## Finding the biaxial strain in the (100) plane that gives In2Ni3Bi2 (C2/m) a target volume per atom

This search asks at which biaxial strain in the (100) plane the volume per atom of In2Ni3Bi2 (C2/m) reaches 19.929 Å³, within 0.020 Å³. CHGNet 0.3.0 calculations in the chgnet package answer it. A run is possible at 0, +1.5, +3 and +4.5 %, and at no setting in between or beyond.

A first run at 0 % returns 19.806 Å³. Because the value is too low and stretching a crystal usually gives it more volume, the search chooses +1.5 % next. That run returns 19.941 Å³. This value falls within the tolerance of the target, so the search ends here after two runs. Interpolating between runs puts exactly 19.929 Å³ at about +1.37 %.